Question: which of 14 crystals of four elements has a maximum zone-centre phonon frequency without LO shift of 834.5 cm⁻¹, within 20.0 cm⁻¹? We calculate the maximum zone-centre phonon frequency without LO shift with PBE in the unnamed code, one candidate at a time.

Earlier calculations give the bulk modulus for each candidate, as follows.

\begin{tabular}{lrr}
\hline
candidate & structure & bulk modulus (GPa) \\
\hline
YSc4GaN6 & C2 & 185.1 \\
LuAlGa2O6 & R3 & 172.2 \\
ScAlBi2O6 & R3 & 139.6 \\
In6SbAs2P3 & P31m & 50.4 \\
Mg2Cd4TeS5 & P3m1 & 49.2 \\
K3PSe2S2 & Fmm2 & 15.6 \\
MgHfAl2O6 & P4/mmm & 199.5 \\
Hg6Te2SeS3 & P31m & 41.2 \\
MgHgTeSe & P3m1 & 37.4 \\
CsLiTa2O6 & Fm-3m & 185.7 \\
KZr2BiO6 & C2/m & 76.0 \\
NaLaZr2O6 & P4/mmm & 156.8 \\
Li2CdSiSe4 & I-4 & 32.9 \\
CuAuSn4Bi4 & C2 & 50.1 \\
\hline
\end{tabular}

For crystals of four elements, earlier results point one way: a higher bulk modulus mostly comes with a higher maximum zone-centre phonon frequency without LO shift. The choice of candidate follows this.

1. First candidate: YSc4GaN6. Its maximum zone-centre phonon frequency without LO shift comes out at 622.9 cm⁻¹.
2. Too low. So next a crystal with a higher bulk modulus: MgHfAl2O6, whose bulk modulus is 199.5 GPa. It gives 841.8 cm⁻¹.

This crystal meets the condition, and the search ends here.